For Ge2OF2 (C2/m), the band gap depends on the biaxial strain in the (001) plane. The aim is to find the setting that gives 4.03 eV within a tolerance of 0.01 eV, and HSE06@PBE calculations in GPAW 26.7.0 are used for this. Prior to these calculations, each crystal structure was relaxed with r2SCAN+rVV10. It is assumed that runs are possible at -1.5, -1, -0.5 and 0 % and at no other settings.

The search is begun at 0 %, where 4.08 eV is found.

The first run was made at the extreme setting, and the value obtained is too high. Only settings on one side remain, so -0.5 % is taken next. It gives 4.04 eV. This is within the tolerance, and the search is ended.